**Determination of the strain along [100] under uniaxial stress at which BaSrSb4O12 (P2/m) attains a target band gap**

For BaSrSb4O12 (P2/m), the strain along [100] under uniaxial stress giving a band gap of 4.56 eV, with a tolerance of 0.01 eV, was searched for. The calculations were carried out at the HSE06@PBE level using GPAW 26.7.0. The crystal structures had been relaxed beforehand with PBEsol. For this search, computations are limited to the settings 0, +0.75, +1.5 and +2.25 %.

The first run, at 0 %, gave 4.66 eV. A value above the target was obtained in the first run, which used a setting at one end of the range. The search is therefore continued on the one remaining side, with +0.75 %. The result is 4.61 eV. According to a straight line through the last two runs, the target lies at about +1.50 %. The closest setting available, +1.5 %, gave 4.56 eV. The tolerance is met, and the search is concluded with three runs in total.